This section looks among 15 sheets that contain tellurium for one whose effective electron mass lies within 0.010 mₑ of 1.099 mₑ. Each candidate was calculated in turn with PBE+D3(BJ) in the unnamed plane-wave code. Earlier calculations give the band gap for every candidate, as shown below.

```
candidate,form,band gap (eV)
ZrHf2Te2S4,single layer,0.42
Bi2Te3,3 layers,0.47
ScSbTe3,2 layers,0.34
Ga3In3TeSe5,2 layers,1.11
As2Te3,single layer,0.67
BiSbTe3,3 layers,0.36
In2TeSe,2 layers,0.78
Bi2Sb2Te5Se,3 layers,0.31
CdMoTeO6,single layer,3.30
GaTeCl,single layer,2.31
In4TeSe2S,2 layers,0.96
InBi2SbTe4S2,2 layers,0.56
InTe,2 layers,0.97
Ga3TlGe4Te4,single layer,0.42
Bi3SbTe3Se3,single layer,0.87
```

The choice was guided by earlier results for sheets that contain tellurium, in which a larger band gap mostly came with a larger effective electron mass. I began with As2Te3, which gave 0.105 mₑ. The value was too low. CdMoTeO6 has a larger band gap (3.30 eV) and gave 1.106 mₑ. Its value matches the target of 1.099 mₑ within the tolerance, so this is the crystal I was looking for.